Which of 11 films with (001) faces has an electron affinity of 4.114 eV, within 0.100 eV? We calculate the electron affinity with PBE in the unnamed code, one candidate at a time.

We know the band gap of each candidate from earlier calculations, and the table shows these values.

<table>
<tr><th>candidate</th><th>crystal structure</th><th>film</th><th>band gap (eV)</th></tr>
<tr><td>K2Au2GeSe4(001)</td><td>Fddd</td><td>11.8 Å</td><td>1.5</td></tr>
<tr><td>ScN(001)</td><td>rock salt</td><td>6.8 Å</td><td>0.2</td></tr>
<tr><td>CO2(001)</td><td>P4_12_12</td><td>8.5 Å</td><td>5.6</td></tr>
<tr><td>SnO2(001)</td><td>rutile</td><td>9.7 Å</td><td>0.5</td></tr>
<tr><td>MgSiO3(001)</td><td>C2/m</td><td>16.7 Å</td><td>2.7</td></tr>
<tr><td>KSbSe2(001)</td><td>P2/c</td><td>6.3 Å</td><td>1.1</td></tr>
<tr><td>BaF2(001)</td><td>Pnma</td><td>16.0 Å</td><td>5.9</td></tr>
<tr><td>RbF(001)</td><td>rock salt</td><td>14.4 Å</td><td>4.9</td></tr>
<tr><td>YTaO4(001)</td><td>P2_1</td><td>10.8 Å</td><td>2.4</td></tr>
<tr><td>WPbO4(001)</td><td>I4_1/a</td><td>6.1 Å</td><td>3.7</td></tr>
<tr><td>Mg3Zn2O5(001)</td><td>Immm</td><td>22.7 Å</td><td>1.3</td></tr>
</table>

Among films with (001) faces, a larger band gap mostly goes with a smaller electron affinity, as earlier results show. The search uses this to choose its candidates.

The search starts with RbF(001), whose electron affinity comes out as 0.818 eV. A smaller band gap should raise the value, so we try SnO2(001) (0.5 eV) and find 6.032 eV. Joining the last two results by a straight line, we expect the target at a band gap of about 2.1 eV. YTaO4(001), at 2.4 eV, lies nearest and gives 1.119 eV. From a straight line through the last two results, the target corresponds to a band gap of about 1.2 eV. Of the crystals left, KSbSe2(001) (1.1 eV) fits best and returns 3.758 eV. The search ends here without a match. The results so far, together with the rule that guides the search, place the wanted crystal at a band gap between 0.5 eV and 1.1 eV, but none of the untried candidates falls in that range. The closest result is that of KSbSe2(001), at 3.758 eV.